### Crystals of two elements: crystal with a given density

Of 14 crystals of two elements, one with a density of 9.099 g/cm³, within 0.400 g/cm³, is sought. Each candidate is calculated in turn with BEEF-vdW in VASP 6.6.1. Each candidate, with its mean atomic mass, which is already known:

<table>
<tr><th>candidate</th><th>structure</th><th>mean atomic mass (u)</th></tr>
<tr><td>GaP</td><td>wurtzite</td><td>50.35</td></tr>
<tr><td>Au2Pb</td><td>cubic Laves</td><td>200.38</td></tr>
<tr><td>HfO2</td><td>rutile</td><td>70.16</td></tr>
<tr><td>In2Au</td><td>antifluorite</td><td>142.20</td></tr>
<tr><td>SnO2</td><td>rutile</td><td>50.24</td></tr>
<tr><td>InPd</td><td>CsCl type</td><td>110.62</td></tr>
<tr><td>BN</td><td>R3m</td><td>12.41</td></tr>
<tr><td>MgO2</td><td>Pa-3</td><td>18.77</td></tr>
<tr><td>CdS</td><td>rock salt</td><td>72.23</td></tr>
<tr><td>BaS</td><td>rock salt</td><td>84.70</td></tr>
<tr><td>InAs</td><td>wurtzite</td><td>94.87</td></tr>
<tr><td>WC</td><td>WC type</td><td>97.93</td></tr>
<tr><td>BaO2</td><td>I4/mmm</td><td>56.44</td></tr>
<tr><td>Mg3Sb2</td><td>P-3m1</td><td>63.29</td></tr>
</table>

Trend for crystals of two elements from earlier results: higher mean atomic mass, mostly higher density. The candidates are chosen accordingly.

The first candidate is BaS. Its density: 4.121 g/cm³. The result falls short of the target. Next: In2Au, whose mean atomic mass is higher (142.20 u). Result: 8.955 g/cm³. The result matches the target 9.099 g/cm³, so this is the crystal looked for. The search stops after two runs.